Which of the crystals that contain gallium has the wanted effective electron mass

We seek, among 11 crystals that contain gallium, one with an effective electron mass of 0.258 mₑ (tolerance 0.008 mₑ). Candidates are calculated one by one with revPBE in GPAW 26.7.0. The geometries used here come from relaxations with PBEsol. The candidates and their minimum direct gaps, as found in earlier calculations, are given in the table.

| candidate | structure | minimum direct gap (eV) |
|---|---|---|
| Al4GaInN6 | Cm | 2.4 |
| Ga5As3P2 | Cm | 1.1 |
| AlGa4InN6 | P3m1 | 1.1 |
| Ga6SbAsP4 | Pm | 0.6 |
| AlGa2As3 | Imm2 | 1.1 |
| ScAl2GaN4 | Pm | 3.5 |
| YAl4GaN6 | Cm | 3.0 |
| Al4GaIn7N12 | P3m1 | 0.5 |
| Ga3As2P | Imm2 | 1.1 |
| AlGa2SbP2 | Imm2 | 0.9 |
| Al2GaIn3N6 | Cm | 0.8 |

In earlier results for crystals that contain gallium, the minimum direct gap and effective electron mass mostly rise together, a larger minimum direct gap going with a larger effective electron mass. This shapes the choice. The calculation for AlGa4InN6, taken first, gives 0.173 mₑ. The value is too low. Moving to a larger minimum direct gap, Al4GaInN6 (2.4 eV) gives 0.254 mₑ. This crystal therefore meets the requirement, which ends the search.